## Search over biaxial strain in the (0001) plane for a target density in Ga2InSbAs2 (P3m1)

Sought here is the biaxial strain in the (0001) plane that gives Ga2InSbAs2 (P3m1) a density of 4.993 g/cm³ within 0.020 g/cm³. The values come from MACE-MPA-0 in MACE. Runs are possible only at 0, +1.5, +3 and +4.5 %.

A first calculation at 0 % returns 5.221 g/cm³. So far the result is too high. Because stretching a crystal usually lowers its density, the search turns to +1.5 %. The run there gives 5.111 g/cm³.

Drawing a straight line through the last two points puts the target near +3.1 %, so +3 % comes next and gives 5.003 g/cm³. The target of 4.993 g/cm³ is met within the tolerance, and the search is complete after three runs.